## Volume per atom of ScAlN2 (P-3m1) as a function of biaxial strain in the (0001) plane

The aim was to find the biaxial strain in the (0001) plane for which the volume per atom of ScAlN2 (P-3m1) equals 9.70 Å³ within 0.02 Å³. All runs used PBEsol in CP2K. Calculations are available only at the following settings: -0.75, 0, +0.75 and +1.5 %.

An initial calculation at 0 % yields 9.82 Å³.

Because stretching a crystal usually gives it more volume, a value that is too high indicates on which side the target lies. The next run was therefore made at -0.75 % and yielded 9.70 Å³. The tolerance is thus satisfied, and the search terminates after two runs.